This search covers 12 crystals of three elements. The aim is a volume per atom of 10.456 Å³, within 0.600 Å³, calculated with AM05 in VASP, one crystal after another.

Known beforehand for all candidates, the mean atomic mass is:

```json
[
  {"candidate": "Sc3CoCu2", "structure": "P-3m1", "mean atomic mass (u)": 53},
  {"candidate": "TaPt4Ge", "structure": "P-6m2", "mean atomic mass (u)": 172},
  {"candidate": "GeBi2Te4", "structure": "I-4m2", "mean atomic mass (u)": 143},
  {"candidate": "Ga3AsN2", "structure": "I-4m2", "mean atomic mass (u)": 52},
  {"candidate": "Pb7Se3S4", "structure": "R-3m", "mean atomic mass (u)": 130},
  {"candidate": "LaAlO3", "structure": "cubic perovskite", "mean atomic mass (u)": 43},
  {"candidate": "CaNi2P2", "structure": "I4/mmm", "mean atomic mass (u)": 44},
  {"candidate": "LiTaO3", "structure": "cubic perovskite", "mean atomic mass (u)": 47},
  {"candidate": "SiGe2Pb", "structure": "P-4m2", "mean atomic mass (u)": 95},
  {"candidate": "TiNiSb", "structure": "half-Heusler", "mean atomic mass (u)": 76},
  {"candidate": "InCuO2", "structure": "P6_3/mmc", "mean atomic mass (u)": 53},
  {"candidate": "SiGe4Sn3", "structure": "Fmm2", "mean atomic mass (u)": 84}
]
```

Within crystals of three elements, earlier results show that a higher mean atomic mass mostly means a larger volume per atom. The search relies on this rule for these crystals only.

1. We begin the search at CaNi2P2, which yields 13.768 Å³.
2. Since the value is too high, we try LaAlO3, which has a lower mean atomic mass (43 u). Result: 10.733 Å³.

That matches 10.456 Å³, and the search ends with this crystal after two runs.